At what thickness of a film with (10-10) faces does InP (wurtzite) reach a mean nearest-neighbour distance of 2.550 Å, to within 0.001 Å? To find out, we run PET-OMat-S calculations in UPET at several settings. The settings available for a run are 3.6, 7.3, 10.9 and 14.6 Å, and nothing in between.

The first run, at 10.9 Å, gives 2.541 Å. That is too low, and one run does not tell us which way to go, so we try 14.6 Å next. It gives 2.550 Å. Since the value is within the tolerance, the workflow stops at this point.